Using VASP 6.6.1 at the PBEsol level, we searched for the pressure giving AlCuO2 (P6_3/mmc) a band gap of 2.18 eV, within 0.01 eV. The settings open to us are limited to 0, 4, 8 and 12 GPa.

The run at 0 GPa comes out at 1.96 eV.

The opening run used the end setting and fell short. Only one side of the range is left to try, so the next run uses 8 GPa, giving 2.11 eV.

From the last two runs, a linear estimate gives roughly 11.7 GPa. The run at 12 GPa, the closest available, yields 2.18 eV.

That meets the tolerance, and the search finishes after three runs.